Searching for a wanted density of states near the Fermi level across films with (110) faces

Among 8 films with (110) faces, we look for one whose density of states near the Fermi level comes to 0.56 states/eV per atom, allowing 0.03 states/eV per atom either way. We calculate the density of states near the Fermi level with r2SCAN in VASP, one crystal at a time. Earlier calculations give us the mean nearest-neighbour distance of every candidate. These values are collected in the following table.

\begin{tabular}{lrrr}
\hline
candidate & crystal structure & film & mean nearest-neighbour distance (Å) \\
\hline
NiPtSi2(110) & P4mm & 6.9 Å & 2.35 \\
ZrAu2(110) & I4/mmm & 7.5 Å & 2.90 \\
PdPt(110) & P4/mmm & 13.6 Å & 2.74 \\
VWSi4(110) & C2/m & 5.9 Å & 2.49 \\
SrHf5(110) & P2/m & 8.3 Å & 2.97 \\
WAs(110) & I4\_1md & 4.7 Å & 2.52 \\
TiNbAl2Ru(110) & I4mm & 6.5 Å & 2.59 \\
CuPt2W(110) & P4/mmm & 5.9 Å & 2.66 \\
\hline
\end{tabular}

When we choose among the candidates, a pattern from earlier results helps. In films with (110) faces, those with a larger mean nearest-neighbour distance mostly also have a higher density of states near the Fermi level. The first candidate is CuPt2W(110). Its density of states near the Fermi level comes out as 0.50 states/eV per atom. Too low, so next comes ZrAu2(110) with a larger mean nearest-neighbour distance of 2.90 Å, giving 0.54 states/eV per atom. That is within the tolerance, which means we have found the crystal we wanted.